This brief looks for the biaxial strain in the (010) plane at which ScInSi2O7 (C2) has a mean nearest-neighbour distance of 1.7327 Å, to within 0.0007 Å. The calculations use SevenNet-l3i5 and are run with SevenNet 0.13.0. For reference, the available settings are -2, -1, 0, +1 and +2 %, and no others.

Starting at 0 %, the calculation gives 1.7282 Å. It is known that stretching a crystal usually moves its atoms apart. With the current value too low, the next setting to try is +2 %, which yields 1.7347 Å. From the last two runs, a linear estimate gives roughly +1.4 %. The next run is at +1 %, the nearest available setting, with a result of 1.7314 Å. The search stops here with no setting found. The target of 1.7327 Å falls between the results for the neighbouring settings +1 % and +2 %, but both miss the tolerance. The closest result is 1.7314 Å, for +1 %. Between them, a straight line reaches the target at about +1.4 %.